A formation energy of -1.566 eV/atom, within 0.070 eV/atom, is sought among 12 crystals of three elements. For this purpose, the candidates are calculated individually with GPAW 26.7.0 at the RPBE level.

The volume per atom of each candidate, known from earlier calculations, is listed in the following table.

| candidate | structure | volume per atom (Å³) |
|---|---|---|
| ZrVC2 | P4/mmm | 11.3 |
| Ge2SnPb | P-4m2 | 32.6 |
| Cu2AgSn | P-6m2 | 19.2 |
| AgPd2Sn | F-43m | 17.8 |
| ScAlN2 | P3m1 | 12.8 |
| Si4GeSn | P3m1 | 23.9 |
| HfRuN2 | P4/mmm | 11.2 |
| NiPtMo | Imm2 | 14.2 |
| Si6GeSn | R3m | 23.0 |
| MgSiO3 | R3c | 8.9 |
| ZrHfN2 | P4/mmm | 12.1 |
| Cd2TeSe | P3m1 | 34.1 |

Earlier results for crystals of three elements show that those with a larger volume per atom mostly have a higher formation energy. This was used to guide the choice of candidates.

For Cu2AgSn, the first candidate, the formation energy is calculated to be 0.167 eV/atom. A crystal with a smaller volume per atom is required because the result lies above the target. MgSiO3, with a volume per atom of 8.9 Å³, is calculated next and gives -2.330 eV/atom. A straight line through the last two results places the target at a volume per atom of about 12.1 Å³. Of the remaining candidates, ZrHfN2 (12.1 Å³) comes closest and gives -1.538 eV/atom. This crystal is thus the one sought, and no further candidates were calculated. In total, three runs were made.